At which pressure does the lattice parameter b of In2TeS (Ima2) reach 8.19 Å, within 0.02 Å? Calculations with r2SCAN in GPAW answer this. Calculations are available only at the following settings: 0, 1, 2, 3 and 4 GPa.

A first calculation at 0 GPa yields 8.34 Å.

The value so far is too high. Since pressure usually shortens the lattice parameters, the next run moves to 2 GPa, which gives 8.08 Å.

The linear estimate from the last two runs is about 1.2 GPa. We take 1 GPa, the nearest setting available, and obtain 8.19 Å.

With this value inside the tolerance, no further runs are needed.